**Finding the share of In replaced by Al that gives In4As3P (Pmm2) the wanted density**

Our question is this: which share of In replaced by Al brings the density of In4As3P (Pmm2) to 3.9 g/cm³, to within 0.1 g/cm³? To find out, we run calculations with PBE in VASP. We can only run the calculations at the following settings: 0, 25, 50, 75 and 100 %. Values in between are not available.

The first run, at 0 %, gives 5.1 g/cm³. Here is what we know so far: the first run used the end of the range, and its value is too high. The remaining settings all lie on one side of it. Trying 25 % next, we get 4.8 g/cm³. The last step went the right way but not far enough, so we go further, to 50 %. This gives 4.4 g/cm³. A straight line through the last two runs reaches the target at about 81 %. The nearest setting available is 75 %, and it gives 3.9 g/cm³. That meets the target: at 75 %, the value is 3.9 g/cm³. We needed four runs to get here.